This section looks for an effective electron mass of 0.37 mₑ, within 0.01 mₑ, among 10 crystals that contain magnesium. We compute the effective electron mass of each candidate separately, with PBE in SIESTA 5.4.2. The crystal structures had been relaxed with PBEsol before these calculations. Earlier calculations give the minimum direct gap of each candidate. The table lists these values.

| candidate | minimum direct gap (eV) |
|---|---|
| Mg4CdO5 (Cm) | 1.99 |
| MgAl2O4 (spinel) | 5.33 |
| MgZnGa4O8 (F-43m) | 3.09 |
| Mg2HfTiO6 (Fm-3m) | 1.19 |
| MgGa2O4 (spinel) | 3.34 |
| MgZnIn4O8 (F-43m) | 1.72 |
| Mg2Al3InO8 (R-3m) | 3.70 |
| MgZnAl4O8 (F-43m) | 4.60 |
| Mg2ZrHfO6 (P4/mmm) | 1.11 |
| Mg2Zn2Te3S (Pm) | 0.84 |

The choice follows a trend seen in earlier results for crystals that contain magnesium. Those with a larger minimum direct gap mostly have a larger effective electron mass. For Mg2Zn2Te3S, the first candidate, the effective electron mass is 0.15 mₑ. The result is too low. We turn to a larger minimum direct gap and choose MgAl2O4 (5.33 eV). It yields 0.43 mₑ. The last two results define a straight line. It meets the target at a minimum direct gap of about 4.37 eV. MgZnAl4O8, at 4.60 eV, is nearest among those left. It yields 0.36 mₑ. This crystal meets the target of 0.37 mₑ. No more candidates need testing.